Of 11 crystals that contain tungsten, the aim was to identify one with a density of 4.992 g/cm³, to within 0.200 g/cm³. The density was obtained with PBEsol in VASP, candidate by candidate.

Each candidate's mean atomic mass was available in advance and is shown in the table below.

```
candidate   structure  mean atomic mass (u)
W2S5O          I4/mmm                    68
ZrAlWC           P3m1                    79
TaReWP3            Cm                   107
Ta3WMo4N4        P4mm                    97
Nb2W2As3P5         Cm                    78
WGe              Pmma                   128
WN               C2/m                    99
TaWO4            Pmmm                    71
Hf6Ga2W         P-62m                   155
TaWMoC3            R3                    83
Hf3WO8          P-4m2                    71
```

The choice was guided by earlier results for crystals that contain tungsten, in which a higher mean atomic mass mostly went with a higher density.

The search began with WN, which gave 15.304 g/cm³.

As the result lay above the target, W2S5O was taken next for its lower mean atomic mass of 68 u, and it gave 4.982 g/cm³.

The search therefore ended with this crystal, which came within the tolerance of the target.